Which of 12 crystals that contain magnesium has a minimum direct gap of 6.613 eV, within 0.200 eV? The minimum direct gap is calculated with HSE06@PBE in GPAW 26.7.0, one candidate at a time. Relaxation of the structures was done separately, with r2SCAN. The mean atomic mass of each candidate is already known:

| candidate | structure | mean atomic mass (u) |
|---|---|---|
| MgZn4O5 | P6_3mc | 36.6 |
| Mg5Zn2O7 | C2/m | 26.0 |
| MgCdSeS | P3m1 | 61.9 |
| MgCdSe2 | R-3m | 73.7 |
| Mg2TaSb3O12 | Cmm2 | 43.7 |
| K4MgAsP | R3m | 40.9 |
| MgAlInO4 | Imma | 32.9 |
| Mg2SiO4 | Pnma | 20.1 |
| Mg2ZrSnO6 | Fm-3m | 35.5 |
| MgB2H8 | P4_2nm | 4.9 |
| Mg2Cd3Hg3Se8 | P222 | 101.2 |
| Mg2Cd2Te2SeS | Pmm2 | 80.0 |

Earlier results for crystals that contain magnesium show that those with a higher mean atomic mass mostly have lower values of minimum direct gap. This guides the choice.

For Mg2ZrSnO6, the first candidate, the minimum direct gap is 2.407 eV.

The value is too low, so MgB2H8 is tried next for its lower mean atomic mass of 4.9 u. It gives 6.627 eV.

This crystal is the one looked for, found after two runs.